**Control of Fermi velocity in HfRu (CsCl type) by strain along [111] under uniaxial stress**

At which strain along [111] under uniaxial stress does the Fermi velocity of HfRu (CsCl type) come to 6.099 ×10⁵ m/s, within 0.007 ×10⁵ m/s? Calculations with BLYP, performed in Quantum ESPRESSO, are used to answer this. Calculations are available only at the following settings: -1.5, 0, +1.5 and +3 %.

At 0 %, the initial run gives 6.081 ×10⁵ m/s.

With the value too low and only one run available, the correct direction is unknown. A run at -1.5 % gives 6.099 ×10⁵ m/s.

This is within the tolerance of the target, and the search ends.